### A target work function among films with (001) faces that contain oxygen

Candidates: 13 films with (001) faces that contain oxygen. Target work function: 4.8 eV, within 0.1 eV. Method: PBEsol in Quantum ESPRESSO, one candidate at a time. Each candidate has a mean nearest-neighbour distance from earlier calculations. These are listed below.

```
candidate          crystal structure                     film  mean nearest-neighbour distance (Å)
NbO2(001)                       C2/m                   12.6 Å                                 1.92
Ba2PdO3(001)                    Immm                    6.6 Å                                 2.27
MgFe2O3(001)                  I4/mmm                   12.9 Å                                 2.08
Cu2AuO6(001)                       –   7 Å, Cu at the surface                                 1.97
YCrO4(001)                    I4_1/a                   11.1 Å                                 1.80
Sr2CuO4(001)                  I4/mmm                    6.1 Å                                 2.10
MoO2(001)                      Fd-3m                    6.1 Å                                 1.95
LaTiO3(001)                     Pnma                   11.0 Å                                 2.04
CoO(001)                   rock salt                   12.5 Å                                 2.03
Ni3Cu2O5(001)                      –  10 Å, Cu at the surface                                 1.98
VO2(001)                      rutile                    5.6 Å                                 1.77
WO2(001)                    P4_2/mnm                    5.3 Å                                 1.91
Mg5Zn3Hg2O10(001)                  –  11 Å, Hg at the surface                                 2.09
```

Among films with (001) faces that contain oxygen, a larger mean nearest-neighbour distance mostly goes with a smaller work function. Earlier results show this. The choice of candidate follows it.

The search starts with WO2(001). The result is 3.9 eV.

The result falls short of the target. So the search moves to a smaller mean nearest-neighbour distance, picking YCrO4(001) (1.80 Å). The result is 4.8 eV.

This crystal meets the target of 4.8 eV. The search stops.